### Locating the share of Sb replaced by As at which GaIn5Sb5P (Cm) reaches a target lattice parameter c

We search for the share of Sb replaced by As at which the lattice parameter c of GaIn5Sb5P (Cm) reaches 12.44 Å within 0.04 Å, using PBE calculations in VASP. The available settings are limited to 0, 20, 60, 80 and 100 %.

The search begins at 0 %, which gives 12.92 Å. Since the first run starts from the edge of the range and gives too high a value, the search can only move one way. The run with 60 % follows and gives 12.46 Å. This value is within the tolerance, which ends the search.